We look for a crystal with a formation energy of -2.740 eV/atom, allowing 0.100 eV/atom. There are 15 candidates, all crystals that contain rhenium. The calculations use PBEsol in VASP 6.6.1, one candidate at a time.

Known values of the mean atomic mass for all candidates:

| candidate | structure | mean atomic mass (u) |
|---|---|---|
| ZnReS4 | P2/m | 63.3 |
| HfCdFe2Re2 | Pm | 129.2 |
| GaCoRe2 | Heusler | 125.3 |
| Al2Re | CdI2 type | 80.1 |
| Sc2ReO5 | P4/n | 44.5 |
| TaReW2 | F-43m | 183.7 |
| ReMo3 | P4/mmm | 118.5 |
| Mn3Pt2Re3 | Amm2 | 139.2 |
| ReMo3 | Pm-3n | 118.5 |
| Ba2TiReO6 | Fm-3m | 60.5 |
| NbRe3Te4S4 | R3m | 107.5 |
| Ba2MgReO6 | Fm-3m | 58.1 |
| Fe2ReSi | Heusler | 81.5 |
| Hf4TaNb3Re4 | P2/m | 159.9 |
| Ru3Re | P6_3/mmc | 122.4 |

Earlier results for crystals that contain rhenium help here. In these, the formation energy is mostly higher when the mean atomic mass is higher.

Start with HfCdFe2Re2. The result is 0.004 eV/atom. This is too high, so we need a lower mean atomic mass. Sc2ReO5 has 44.5 u. Its result is -2.716 eV/atom. This crystal matches the target. The search ends.